The task is to find the strain along [0001] under uniaxial stress that gives Nb8Al2C3N3 (P-3m1) a volume per atom of 12.952 Å³ within 0.004 Å³. Each run is a MACE-MPA-0 calculation in MACE. Calculations can only be done at 0, +0.75, +1.5 and +2.25 %.

I started at +1.5 %, which gives 12.924 Å³.

So far the value is too low. The next setting follows from the fact that stretching a crystal usually gives it more volume, which points to +2.25 %. Its result is 12.954 Å³. The value is acceptably close to 12.952 Å³, so no further runs are needed.